The search covers 13 crystals with the rock-salt structure, looking for an electron–phonon coupling constant of 0.53 within 0.04, and each candidate is calculated individually with r2SCAN in the unnamed code. From earlier calculations, the Drude plasma energy of each candidate is already known:

```
candidate  Drude plasma energy (eV)
HfB                           7.342
ScAs                          2.591
InP                           6.217
HfN                           9.350
NiH                           5.835
GaTe                          7.634
TaC                           8.436
ScP                           2.694
TiN                           7.859
HfC                           3.667
SnP                           8.796
TiC                           3.835
ZrB                           6.961
```

Among crystals with the rock-salt structure, earlier results indicate that a higher Drude plasma energy usually goes with a larger electron–phonon coupling constant. That trend is used to guide the search.

First up is ScAs, with a result of 0.10. That is too low, so the next candidate should have a Drude plasma energy that is higher: NiH, with 5.835 eV. It gives 0.23. Being too low, this calls for a candidate with a Drude plasma energy that is higher. GaTe, at 7.634 eV, gives 0.77. A straight line through the last two results puts the target at a Drude plasma energy of about 6.834 eV. Of the remaining candidates, ZrB comes closest at 6.961 eV, and it gives 0.51. This is the one we were after, which ends the search after four runs.